Question: at which biaxial strain in the (0001) plane does the mean nearest-neighbour distance of Ti3SiC2 (P6_3/mmc) reach 2.2206 Å, within 0.0010 Å? Answered with CHGNet 0.3.0 calculations in the chgnet package. Runs are limited to -1.6, -0.8, 0, +0.8 and +1.6 %.

First run at 0 %: 2.2143 Å. So far the result is too low. Because stretching a crystal usually moves its atoms apart, the search moves to +0.8 %. The result there is 2.2205 Å. This is within the tolerance, so the search ends.